### Determining the biaxial strain in the (010) plane that yields a target density in AlCu (P-1)

For AlCu (P-1), the biaxial strain in the (010) plane is to be found at which the density equals 5.13 g/cm³ within 0.01 g/cm³. To this end, a series of calculations is performed in GPAW with PBE. Runs were possible at 0, +0.8, +1.6 and +2.4 % only, and the discussion below is confined to these settings.

Beginning at 0 %, the first run returns 5.29 g/cm³. At +1.6 %, the calculation gives 5.18 g/cm³. This setting was selected because the preceding value was too high and because stretching a crystal usually lowers its density. Drawing a straight line through the two most recent results, the target would be met at approximately +2.33 %. The calculation is therefore made at +2.4 %, the nearest available setting, and gives 5.13 g/cm³. This is sufficiently close to the target value of 5.13 g/cm³, and the search ends here.